This search covers 12 films that contain oxygen. The aim is an ionisation energy of 8.18 eV, with a tolerance of 0.10 eV, and the ionisation energy is computed with LDA in Quantum ESPRESSO 7.5 for one candidate at a time.

The table below lists the mean nearest-neighbour distance of each candidate, taken from earlier calculations.

| candidate | crystal structure | film | mean nearest-neighbour distance (Å) |
|---|---|---|---|
| MgGaInO4(11-20) | R3m | 6.6 Å | 1.9297 |
| HfO2(100) | – | 9 Å, Hf at the surface | 2.0399 |
| TiO2(010) | Pnma | 3.7 Å | 1.8001 |
| ZrTiO4(100) | I-4m2 | 5.8 Å | 1.8815 |
| YCoO3(11-20) | R-3c | 10.6 Å | 1.9196 |
| InGaZnO4(11-20) | R3m | 6.6 Å | 1.9153 |
| AlInCu2O4(010) | C2/m | 4.5 Å | 1.8246 |
| Al2CO(11-20) | P-6m2 | 5.1 Å | 1.9183 |
| Ga3InO6(100) | – | 12 Å, In at the surface | 1.8629 |
| LiAsO3(11-20) | R-3 | 9.6 Å | 1.8151 |
| GaAgO2(11-20) | P3m1 | 6.2 Å | 1.9149 |
| Ga2O3(100) | – | 12 Å, Ga at the surface | 1.8509 |

For films that contain oxygen, previous results suggest that the mean nearest-neighbour distance and the ionisation energy tend to move in opposite directions: a larger mean nearest-neighbour distance mostly means a lower ionisation energy. The search makes use of this. The search begins with Ga3InO6(100), with an ionisation energy of 6.94 eV. This falls short of the target. A candidate with a smaller mean nearest-neighbour distance is needed, and TiO2(010), with a mean nearest-neighbour distance of 1.8001 Å, gives 8.14 eV. That matches the target of 8.18 eV within the tolerance, and the search ends after two runs.